At which share of Mg replaced by Zn does the density of states near the Fermi level of Mg (hcp) come to 0.39 states/eV per atom, within 0.01 states/eV per atom? This was determined from PW91 calculations in FLEUR MaX-R8.1. For the geometries, we relied on an earlier relaxation with PBE. Only the settings 0, 50, 75 and 100 % are accessible in the present set of runs.

Our initial setting of 50 % gives 0.30 states/eV per atom. To establish a direction after this too-low value, we calculated at 0 %, obtaining 0.39 states/eV per atom. Since this result is within the tolerance, no further runs were needed. In total, the search took two runs.